The question here concerns VAl3 (I4/mmm): for what strain along [110] under uniaxial stress is its volume per atom equal to 14.197 Å³, within 0.020 Å³? I address it with LDA, as implemented in CP2K 2026.2. Calculations are available only at the following settings: 0, +1.5, +3 and +4.5 %.

The first run, at 0 %, gives 13.873 Å³. The search has so far produced a value that is too low. As stretching a crystal usually gives it more volume, the setting to try next is +1.5 %. Its result is 14.037 Å³. Drawing a straight line through the two most recent points, I expect the target at about +3.0 %. The nearest setting I can use is +3 %, giving 14.198 Å³. This lies within the tolerance of the target, so I end the search here, after three runs.

I summarise the runs of this section in the table below, keeping the order in which they were done.

```
strain (%)  volume per atom (Å³)
0                         13.873
1.5                       14.037
3                         14.198
```